This study searches among 13 sheets that contain rhenium for one with an energy above the bulk of 0.422 J/m², to within 0.007 J/m², calculating candidates one by one with rev-vdW-DF2 in VASP. Earlier calculations provide the mean nearest-neighbour distance for every candidate. These values are collected in the following table.

```
candidate           form  mean nearest-neighbour distance (Å)
ReMo2Se3S3  single layer                               2.4356
ReWS4       single layer                               2.3996
ReWMo2S8    single layer                               2.4044
Ag2ReCl6        2 layers                               2.4137
ReMoSe4         2 layers                               2.5217
ReSnS4          2 layers                               2.3194
ReMoS4          2 layers                               2.3884
ReW2S6      single layer                               2.4116
Na2ReI6     single layer                               2.8405
LiAgReI6    single layer                               2.7927
ReWMoS6     single layer                               2.3920
Cu2ReBr6        2 layers                               2.3911
ReWO6       single layer                               1.8172
```

Earlier results for sheets that contain rhenium show that those with a larger mean nearest-neighbour distance mostly have a lower energy above the bulk. This trend guides the choice of the next candidate.

1. The first candidate is ReWS4, and its energy above the bulk comes out as 0.407 J/m².
2. The value is below the target. The next candidate therefore has a smaller mean nearest-neighbour distance: ReMoS4, at 2.3884 Å, gives 0.415 J/m².

This crystal is therefore the one that was looked for, and the search ends here.